Finding the pressure that gives Ba2CuS3 (P-6) a target volume per atom

Using CHGNet 0.3.0 in the chgnet package, we seek the pressure for which the volume per atom of Ba2CuS3 (P-6) comes to 32.6 Å³, allowing a tolerance of 0.2 Å³. Runs were possible at 0, 1.5, 3 and 6 GPa and at no other settings, which limits the question to these points.

The first run, at 0 GPa, gives 35.2 Å³. The value so far was too high. Because pressure lowers the volume per atom, the next run used 1.5 GPa, which gave 33.7 Å³. The straight line through the two latest points crosses the target at about 2.6 GPa, and the nearest available setting, 3 GPa, yields 32.5 Å³. The value is therefore acceptable, and the search concludes after three runs in total.